**Search over pressure for a target density of WMo2N3 (P6_3/mmc)**

I wanted to know at which pressure the density of WMo2N3 (P6_3/mmc) reaches 11.982 g/cm³, within 0.010 g/cm³. I answered this with calculations using PBEsol in Quantum ESPRESSO. My runs can be set up at 0, 2.5, 5 and 7.5 GPa and nowhere else.

At 0 GPa, the first run gives 11.764 g/cm³. So far the value is too low. Since pressure raises the density, I moved to 2.5 GPa, which gives 11.839 g/cm³. A straight line through the two latest runs points to about 7.3 GPa. The nearest available setting is 7.5 GPa, where I obtained 11.983 g/cm³. This is within the tolerance, so I ended the search here.